A crystal with a set formation energy, chosen from crystals that contain hafnium

One candidate at a time, PET-OMat-S calculations in UPET give the formation energy of 12 crystals that contain hafnium, with the aim of reaching -0.92 eV/atom within 0.06 eV/atom. Earlier calculations give the following mean nearest-neighbour distance for each of the candidates.

| candidate | mean nearest-neighbour distance (Å) |
|---|---|
| Hf3Ta2Si (P6_3/mmc) | 2.6500 |
| Zr7HfN8 (P2/m) | 2.2811 |
| HfTa3Si4 (Pmm2) | 2.6702 |
| HfNbMo2C2 (P3m1) | 2.1630 |
| HfTiCN (C2/m) | 2.1705 |
| HfSnSe4 (Cmmm) | 2.6659 |
| HfV5N6 (P-6m2) | 2.0782 |
| Hf3Nb4 (Fmm2) | 2.8427 |
| HfPdSi (Pnma) | 2.5783 |
| HfTaNbC3 (I4mm) | 2.2455 |
| ZrHfC2 (R-3m) | 2.3327 |
| ZrHf4Ta5Si6 (P3) | 2.6612 |

In earlier results for crystals that contain hafnium, a higher formation energy is mostly found together with a larger mean nearest-neighbour distance. This helps in picking the next candidate.

1. The first candidate is Hf3Nb4, and its formation energy comes out as 0.09 eV/atom.
2. This is above the target, and ZrHfC2 is chosen next for its smaller mean nearest-neighbour distance of 2.3327 Å. It yields -0.96 eV/atom.

The crystal therefore meets the condition, and no further candidates need to be checked.